We look for the biaxial strain in the (0001) plane at which the volume per atom of Cs2LiInCl6 (R-3m) equals 28.9 Å³, allowing a tolerance of 0.1 Å³. The answer comes from calculations with r2SCAN in VASP 6.6.1. The runs were limited to -1.6, -0.8, 0, +0.8 and +1.6 %, and any answer has to be chosen from among these settings.

We begin at 0 %, where the calculation gives 28.2 Å³. Because stretching a crystal usually gives it more volume, a result that is too low tells us which side to search on. The next run uses +1.6 % and gives 28.9 Å³. This meets the target within the tolerance, and the search stops after two runs.